## Lattice thermal conductivity at 300 K of SiC (zinc blende) as a function of biaxial strain in the (001) plane

The question is at which biaxial strain in the (001) plane the lattice thermal conductivity at 300 K of SiC (zinc blende) reaches 461 W/(m K), within 3 W/(m K). I answered it with PET-MAD-S 1.6 calculations in UPET. At the moment the only settings I can compute are -0.5, 0, +0.5 and +1 %.

I started at 0 %. That gives 472 W/(m K). That lies above the target. A second run at +1 % was needed to find the direction. It gives 446 W/(m K).

The linear estimate from the last two runs is about +0.42 %. I used +0.5 %, the closest setting, and got 463 W/(m K). That is close enough to the target of 461 W/(m K), and I stopped there.